**Searching crystals of space group Im-3m for a given density of states near the Fermi level**

Question: which of 8 crystals of space group Im-3m has a density of states near the Fermi level of 0.58 states/eV per atom, within 0.04 states/eV per atom? We calculate the density of states near the Fermi level with PBE in CP2K 2026.2, one candidate at a time.

For every candidate, the volume per atom is available from earlier calculations. They are listed below.

| candidate | volume per atom (Å³) |
|---|---|
| Sc4Al3Ru | 18.6 |
| Ti3AlNi4 | 13.3 |
| Hg4Pt | 26.0 |
| Li4Pt | 19.7 |
| Ag4Pt | 23.0 |
| Ta4Al3Ru | 16.4 |
| TeS3 | 21.3 |
| Ti3AlRh4 | 14.7 |

For crystals of space group Im-3m, earlier results point one way: a larger volume per atom mostly comes with a lower density of states near the Fermi level. The choice of candidate follows this. First candidate: Ta4Al3Ru. Its density of states near the Fermi level comes out at 0.97 states/eV per atom. Above target. Next is Li4Pt, with a larger volume per atom of 19.7 Å³. Result: 0.23 states/eV per atom. On a straight line through the last two points, the target needs a volume per atom of roughly 18.1 Å³. Nearest among those left: Sc4Al3Ru, at 18.6 Å³. It gives 0.60 states/eV per atom. That settles it. This crystal is the one looked for.